**Searching crystals of space group P-3m1 that contain sulfur for a given shear modulus**

Among 10 crystals of space group P-3m1 that contain sulfur, I looked for one with a shear modulus of 32 GPa to within 1 GPa, running PET-OMat-S+D3(BJ) in UPET 0.3.1 on one candidate after the other. Earlier calculations already provide the volume per atom of all candidates:

| candidate | volume per atom (Å³) |
|---|---|
| TiSn2S6 | 21.4 |
| In2S3 | 22.3 |
| HfSeS | 22.9 |
| GaInS2 | 23.9 |
| GeSn3Se6S2 | 24.0 |
| Sb2S3 | 24.1 |
| MoSeS | 18.6 |
| ZrSnSe2S2 | 23.4 |
| Hf5Se2S8 | 22.0 |
| Sc2SeS2 | 26.9 |

In earlier results for crystals of space group P-3m1 that contain sulfur, the volume per atom and the shear modulus mostly move in opposite directions. A larger volume per atom therefore points to a lower shear modulus, and that guides the choice.

First up is Sc2SeS2. Its shear modulus comes out at 9 GPa. Too low. The next candidate is TiSn2S6, whose volume per atom is smaller at 21.4 Å³, and it gives 19 GPa. The last result lies below the target. Going to a smaller volume per atom, the choice is MoSeS with 18.6 Å³, giving 34 GPa. No hit this time. The computed values point to a volume per atom between 18.6 Å³ and 21.4 Å³ for the crystal we are after, and no remaining candidate sits in that range. MoSeS came closest with 34 GPa.